### Search among crystals that contain indium for a given effective electron mass

Among 10 crystals that contain indium, one with an effective electron mass of 0.096 mₑ, within 0.010 mₑ, was sought by calculating candidates in sequence with VASP and PBEsol.

Earlier calculations give the minimum direct gap for every candidate, as shown below.

| candidate | minimum direct gap (eV) |
|---|---|
| Al6InN7 (R-3m) | 3.3 |
| AlGa2In3P6 (C222) | 1.2 |
| AlInHgTe4 (I-4) | 1.0 |
| In2O3 (Fdd2) | 0.6 |
| YGaInN3 (Cm) | 1.8 |
| YIn3O6 (R3) | 2.1 |
| Li2ScInO4 (P-3m1) | 2.4 |
| ScAlIn2N4 (Cm) | 1.9 |
| Sc3AlInN5 (Imm2) | 1.0 |
| Ga5InN6 (P31m) | 1.4 |

The choice was guided by earlier results for crystals that contain indium, in which a larger minimum direct gap mostly came with a larger effective electron mass.

A first calculation for Ga5InN6 gave 0.140 mₑ. The value was too high. AlGa2In3P6 has a smaller minimum direct gap (1.2 eV) and gave 0.107 mₑ. This is too high, so I turned to a crystal with a smaller minimum direct gap: AlInHgTe4, whose minimum direct gap is 1.0 eV. It gave 0.096 mₑ. With this result inside the tolerance, this crystal is the one sought, found after three runs.